At which strain along [010] under uniaxial stress does Zr3Hf2VN6 (C2) have a uniaxial stress of 5.31 GPa? Tolerance 1.00 GPa. Runs use PBEsol in the unnamed plane-wave code. Settings are limited to -3, -1.5, +1.5 and +3 %. Other values cannot be run.

First calculation at −1.5 % gives −5.22 GPa. So far the value is too low. We know that more stretching needs more tensile stress. That points to +3 %, which gives 9.52 GPa. From a straight line through the last two results: about +1.7 %. Nearest setting, +1.5 %, gives 4.79 GPa. The result is within the tolerance. The search is finished after three runs.